I looked for a crystal among 13 crystals of space group R-3m that contain molybdenum with a density of states near the Fermi level of 0.716 states/eV per atom within 0.020 states/eV per atom, calculating one candidate at a time with r2SCAN in VASP 6.6.1. Structure relaxation was done earlier, with PBE.

The table gives the known mean atomic mass of each candidate.

| candidate | mean atomic mass (u) |
|---|---|
| Ta2Nb2MoC5 | 70.37 |
| TiMoC2 | 41.96 |
| ReMo | 141.08 |
| Zr2Nb2MoC5 | 52.43 |
| RuMoN2 | 56.26 |
| Zr2Rh3Mo | 97.85 |
| AgMo | 101.91 |
| Ti4AlMo2Sn | 66.13 |
| CoMo | 77.44 |
| RhMo | 99.43 |
| IrMo | 144.09 |
| WMo | 139.90 |
| ZrMoC2 | 52.80 |

Earlier results for crystals of space group R-3m that contain molybdenum point to a rule that holds for most of them: a higher mean atomic mass goes with a higher density of states near the Fermi level. The candidates were picked on that basis. The first candidate is AgMo, with a density of states near the Fermi level of 0.746 states/eV per atom. The value is too high, so a lower mean atomic mass is needed. Zr2Rh3Mo, at 97.85 u, gives 0.847 states/eV per atom. Against the rule of thumb, Zr2Rh3Mo moved the value away from the target. The mean atomic mass evidently does not decide alone. I continued from there. Since the value is too high, the next choice is CoMo, whose mean atomic mass is lower at 77.44 u. The result is 0.840 states/eV per atom. That is too high, so the next candidate has a lower mean atomic mass: RuMoN2, at 56.26 u. It gives 0.728 states/eV per atom. This is the crystal I was looking for, so the search ends here.